Crystals that contain titanium screened by effective electron mass

Here we search 8 crystals that contain titanium for an effective electron mass of 3.841 mₑ. The tolerance is 0.060 mₑ. We calculate one candidate after the other with PBEsol+U in Quantum ESPRESSO. Before these calculations, the structures had been relaxed with PBEsol.

From earlier calculations, each candidate has a known band gap. The table collects them.

```
candidate,structure,band gap (eV)
BaTiO3,Amm2,2.46
MgTiO3,R3m,2.23
TiSiO4,F-43m,4.32
TiC2O6,C222,2.85
BaSrTi2O6,R3m,2.38
KLaTi2O6,Fm-3m,1.97
Mg2TiSnO6,R3,3.33
Sr4ZrHf2TiO12,P4/m,2.94
```

Earlier results for crystals that contain titanium show that those with a larger band gap mostly have a larger effective electron mass. We use this to guide the choice. First candidate: BaTiO3. Its effective electron mass is 0.831 mₑ. The result is too low. We move to a larger band gap and take TiSiO4 (4.32 eV). It gives 3.870 mₑ. This is the crystal we were looking for.